Calculations with PW91 in ABINIT were run on one candidate at a time to find which of 11 crystals of space group P3m1 had an effective electron mass of 0.473 mₑ, within 0.010 mₑ. All structures used here had been relaxed beforehand with PBEsol.

Values of minimum direct gap for each candidate, taken from earlier calculations, were as follows.

| candidate | minimum direct gap (eV) |
|---|---|
| ScIn2N3 | 0.798 |
| Mg2ZnCdSe4 | 1.280 |
| Mg2ZnCdS4 | 1.968 |
| GaAl3As4 | 1.085 |
| Mg2ZnCdTe4 | 1.184 |
| ScAlInN3 | 2.300 |
| Si5SnC6 | 2.396 |
| GaAl3N4 | 3.353 |
| Al3GaSb4 | 0.450 |
| YScInN3 | 2.052 |
| ScGaInN3 | 1.824 |

The choice was guided by earlier results for crystals of space group P3m1: in most of them, a larger minimum direct gap came with a larger effective electron mass.

The first calculation, for Al3GaSb4, gave 0.065 mₑ.

The result was below the target, so the next candidate had a larger minimum direct gap. This was ScAlInN3 (2.300 eV), which gave 0.543 mₑ.

The last two results, joined by a straight line, suggested a minimum direct gap of about 2.029 eV. The next run was therefore for YScInN3, at 2.052 eV, and gave 0.470 mₑ.

This crystal was within the tolerance of the target, and the search ended after three runs.